# A search over biaxial strain in the (0001) plane for a given volume per atom in Li6CS (P-6m2)

At what biaxial strain in the (0001) plane does the volume per atom of Li6CS (P-6m2) come to 12.568 Å³, within 0.050 Å³? Calculations with AM05 in VASP will settle this. It is worth stating the constraint explicitly: the only settings available for runs are -1.5, 0, +1.5 and +3 %.

The first run, at 0 %, gives 12.230 Å³. The value so far is too low. Since stretching a crystal usually gives it more volume, the next setting should lie on the side this indicates, and so we take +1.5 %, which gives 12.583 Å³. This is within the tolerance, and the search is complete after two runs.